**Selection among crystals of space group R-3 that contain oxygen by band gap**

This search looks for a crystal with a band gap of 1.94 eV, within 0.20 eV, among 11 crystals of space group R-3 that contain oxygen. Each candidate is calculated separately with HSE06 as implemented in VASP. Before these calculations, all structures were relaxed with r2SCAN. Known values of the mean atomic mass are available for all candidates and are given in the following table.

| candidate | mean atomic mass (u) |
|---|---|
| RbAlC2O6 | 23.2 |
| CsAlC2O6 | 28.0 |
| TiFeO3 | 30.3 |
| Al3GaO6 | 24.7 |
| La2YAlO6 | 49.0 |
| CrGeO3 | 34.5 |
| HfCdO3 | 67.8 |
| La2CdNiO6 | 54.5 |
| La2ZnNiO6 | 49.8 |
| MgGeO3 | 29.0 |
| MgTiO3 | 24.0 |

Among crystals of space group R-3 that contain oxygen, a higher mean atomic mass has in earlier results mostly gone with a smaller band gap, and the choice is made accordingly.

The first calculation, for MgTiO3, gives 5.24 eV. Since the value exceeds the target, the search moves to a higher mean atomic mass and takes La2ZnNiO6 (49.8 u). Its result is 2.04 eV. This meets the target within the tolerance, and the crystal sought is thus identified.